We want the pressure at which LiAlO2 (R-3m) has a mean nearest-neighbour distance of 1.9698 Å, with a tolerance of 0.0020 Å. Each run is a PBE+D3 calculation in SIESTA 5.4.2. Runs can be done at 0, 3, 6 and 12 GPa, and at no other setting.

At 3 GPa, the first run gives 1.9571 Å.

At this point the result is too low. It is known that pressure usually brings the atoms closer together. Applying this, the next setting is 0 GPa, and the run gives 1.9687 Å. This lies within the tolerance around the target, and the search is complete after two runs.